I ask which of 11 crystals of two elements has a volume per atom of 16.216 Å³, within 0.700 Å³, and calculate the volume per atom for one candidate at a time with PET-OMat-S in UPET 0.3.1. The table below gives the known mean atomic mass of all candidates.

| candidate | mean atomic mass (u) |
|---|---|
| PdTe (rock salt) | 117.01 |
| BaGa2 (P6/mmm) | 92.26 |
| Tl3Au (Pm-3n) | 202.53 |
| MnIr (P4/mmm) | 123.58 |
| CePt (Cmcm) | 167.60 |
| YSn3 (Fm-3m) | 111.26 |
| AlPt (WC type) | 111.03 |
| SiC3 (P6_3mc) | 16.03 |
| MoB (Cmcm) | 53.38 |
| TiS (WC type) | 39.96 |
| ZrV2 (cubic Laves) | 64.37 |

In earlier results for crystals of two elements, crystals with a higher mean atomic mass mostly had a larger volume per atom. I rely on this when picking the next candidate.

TiS comes first and gives 14.915 Å³. Too low. I therefore pick ZrV2, whose mean atomic mass is higher at 64.37 u, and obtain 16.532 Å³. This crystal meets the target of 16.216 Å³, so the search ends here.